On the dependence of the mean nearest-neighbour distance of TaPO5 (C2/c) on biaxial strain in the (100) plane

This section determines the biaxial strain in the (100) plane at which TaPO5 (C2/c) attains a mean nearest-neighbour distance of 1.6424 Å, within 0.0007 Å, using PBEsol calculations carried out in SIESTA. Calculations are available at -3.6, -2.4, -1.2 and 0 % and at no other settings.

We begin at 0 %, where the calculation yields 1.6555 Å.

The value so far is too high. Since stretching a crystal usually moves its atoms apart, the next setting is -1.2 %, which gives 1.6508 Å.

A straight line through the last two runs reaches the target at about -3.3 %. The nearest available setting is -3.6 %, which gives 1.6420 Å.

Since this falls within the tolerance, the search is complete.